Search over 13 crystals of space group P3m1 for a volume per atom of 11.9 Å³, within 0.8 Å³. One PET-OMat-S calculation per candidate, run in UPET. Already available for all candidates is the mean atomic mass:

```
candidate	mean atomic mass (u)
Al7InN8	26.0
Co3Ni2Ru	65.9
ZnCdHgS3	79.1
MgZnHgTe3	112.2
Pb3TeSeS	143.4
NaLiTaO2	48.6
Sc3In4BN8	44.8
Cd2AsCl	83.8
TaC	96.5
GaB2AsN2	32.4
AlB2N3	15.1
ZrHfSnSe6	95.8
Mg2Zn4SeS5	45.8
```

In earlier results for crystals of space group P3m1, mean atomic mass and volume per atom mostly rise together: a higher mean atomic mass goes with a larger volume per atom. The next candidate is chosen on that basis. Starting with Mg2Zn4SeS5: 21.7 Å³. Above target. Next is AlB2N3, with a lower mean atomic mass of 15.1 u: 7.5 Å³. Linear estimate: target near mean atomic mass 24.6 u. Al7InN8, at 26.0 u, is closest among those left and gives 11.2 Å³. That is within the tolerance around the target of 11.9 Å³, so this crystal is the answer. The search took three runs.